Finding the biaxial strain in the (001) plane that gives In2O3 (Ia-3) a chosen strain normal to the plane

At which biaxial strain in the (001) plane does the strain normal to the plane of In2O3 (Ia-3) reach -2.4 %, within 0.2 %? This section answers the question with PBEsol calculations in Quantum ESPRESSO. The runs can only be made at the following settings: -2.4, -1.2, +1.2 and +2.4 %.

A first calculation at +1.2 % yields -1.2 %.

To correct a value that is too high, we use the fact that a crystal that is stretched in a plane usually gets thinner across it. This leads to +2.4 %, and the run gives -2.4 %.

Since this is close enough to -2.4 %, the search is complete.